AlBSbN (P3m1): vary pressure until the density is 4.97 g/cm³ (tolerance 0.02 g/cm³). Calculated with r2SCAN+rVV10 using VASP 6.6.1. Runs are available only at 0, 2, 4 and 6 GPa.

Initial setting 0 GPa, result 4.85 g/cm³.

Value so far is too low. Since pressure raises the density, the next setting is 2 GPa, which gives 4.98 g/cm³. That meets the tolerance. No further runs needed.